Among 15 crystals of space group Pmma, a crystal is sought whose maximum zone-centre phonon frequency without LO shift is 968.66 cm⁻¹, within 30.00 cm⁻¹. Each candidate is calculated in turn with PBEsol, using the unnamed plane-wave code. From earlier calculations, the candidates have the following values of volume per atom.

```json
[
  {"candidate": "RuMo", "volume per atom (Å³)": 14.332},
  {"candidate": "CoMo", "volume per atom (Å³)": 12.478},
  {"candidate": "PtMo", "volume per atom (Å³)": 14.875},
  {"candidate": "NiMo", "volume per atom (Å³)": 12.697},
  {"candidate": "TaVB4", "volume per atom (Å³)": 8.418},
  {"candidate": "TaNbN2", "volume per atom (Å³)": 10.435},
  {"candidate": "NiW", "volume per atom (Å³)": 12.906},
  {"candidate": "AgMo", "volume per atom (Å³)": 15.795},
  {"candidate": "TiCu", "volume per atom (Å³)": 13.666},
  {"candidate": "TaNbP2", "volume per atom (Å³)": 15.720},
  {"candidate": "TiIr", "volume per atom (Å³)": 14.684},
  {"candidate": "LaHfNO2", "volume per atom (Å³)": 13.904},
  {"candidate": "TaNbC2", "volume per atom (Å³)": 10.955},
  {"candidate": "TiPd", "volume per atom (Å³)": 15.093},
  {"candidate": "IrMo", "volume per atom (Å³)": 14.517}
]
```

The choice is guided by earlier results for crystals of space group Pmma: in these, a larger volume per atom mostly accompanies a lower maximum zone-centre phonon frequency without LO shift.

The calculation for CoMo, the first candidate, gives a maximum zone-centre phonon frequency without LO shift of 263.68 cm⁻¹.

As the value is below the target, TaVB4 is tried next, having a smaller volume per atom (8.418 Å³). It yields 949.19 cm⁻¹.

The crystal therefore meets the requirement, and the search stops after two runs.